**Screening of crystals with the Heusler structure for a specified minimum optical phonon frequency**

We require a crystal, from 10 crystals with the Heusler structure, whose minimum optical phonon frequency is 107 cm⁻¹ (tolerance 5 cm⁻¹). Each candidate is calculated in turn with MACE 0.3.16 at the MACE-MPA-0 level. For each candidate, the volume per atom from previous calculations is tabulated below.

```
candidate,volume per atom (Å³)
Mg2CdAu,19.21
MnFe2Si,10.85
GdLuIn2,26.52
ZrCu2Ag,16.08
MnAlCu2,13.12
FeRu2Si,12.96
VCd2Rh,17.51
LiCo2Sn,13.23
Be2CoNi,8.81
MnCo2Ge,11.80
```

For crystals with the Heusler structure, previous results indicate that the minimum optical phonon frequency is mostly lower where the volume per atom is larger. The choice of the next candidate follows this trend.

1. First candidate: LiCo2Sn, giving a minimum optical phonon frequency of 168 cm⁻¹.
2. Since the value is too high, the search moves to a larger volume per atom and takes Mg2CdAu (19.21 Å³), which yields 60 cm⁻¹.
3. The straight line through the two latest results meets the target at a volume per atom of about 16.61 Å³. Among the remaining crystals ZrCu2Ag, with 16.08 Å³, is closest, and its result is 125 cm⁻¹.
4. From the last two results, a linear estimate puts the target at a volume per atom of roughly 16.95 Å³. Among those left, VCd2Rh is nearest with 17.51 Å³. It yielded 107 cm⁻¹.

That identifies the crystal sought. The search is complete after four runs.